Tuning the lattice parameter c of ReMoSe4 (P-6m2) by pressure

For ReMoSe4 (P-6m2), the pressure is varied until the lattice parameter c comes to 12.63 Å within 0.02 Å. Method: PBE+D3(BJ), program: VASP. No settings other than 0, 1.5, 3 and 4.5 GPa can be run.

The search begins at 3 GPa, which gives 12.36 Å.

The value so far is too low. Since pressure usually shortens the lattice parameters, the next setting was taken on the side this indicates: 0 GPa, which gave 12.64 Å. The result lies within the tolerance of the target, so the search was ended after two runs.